**Finding the strain along [11-20] under uniaxial stress at which CuCSN (P6_3mc) reaches a target band gap**

At which strain along [11-20] under uniaxial stress does the band gap of CuCSN (P6_3mc) reach 3.86 eV, within 0.01 eV? This question is answered by calculations with GLLB-SC in GPAW. Structural relaxation was carried out beforehand, with HSE06. Runs are available at -4.5, -3, -1.5 and 0 % and at no other settings.

We begin at -4.5 % and obtain 3.72 eV. An extreme setting was tried first. Its result falls short of the target, which leaves settings on one side only. Next: -3 %, with 3.79 eV. A straight line through the last two runs reaches the target at about -1.5 %. The nearest available setting is -1.5 %, which gives 3.86 eV. This result lies within the tolerance of the target, and the search ends here.